Sought among 10 crystals that contain germanium: a shear modulus of 16.98 GPa, within 2.00 GPa. Candidates are calculated one at a time with SevenNet-l3i5 in SevenNet 0.13.0. Earlier calculations give the volume per atom of each candidate:

```
candidate    structure  volume per atom (Å³)
Mn2GeO4         spinel                11.697
Si2Ge11Sn3          Pm                25.458
NiPt3Si3Ge          Pm                14.979
SiGe3Sn2          P3m1                26.948
ZrGe2SnO6       P4/mmm                13.587
Co3IrSi3Ge          R3                11.999
Co4SiGe3            Cm                13.110
CdCu2GeTe4        Ama2                29.460
Hf2Nb2Si3Ge         Pm                16.591
SiGeSn2O8         Immm                10.650
```

Among crystals that contain germanium, those with a larger volume per atom have mostly had a lower shear modulus in earlier results, which guides the search.

Candidate 1 is NiPt3Si3Ge, with a shear modulus of 33.72 GPa. The result is too high, which points to a larger volume per atom. The next candidate is therefore Si2Ge11Sn3, with a volume per atom of 25.458 Å³, and it gives 23.00 GPa. The value is above the target, so the next candidate has a larger volume per atom. This is SiGe3Sn2 (26.948 Å³), which gives 18.27 GPa. This crystal is the one looked for, and the search ends here.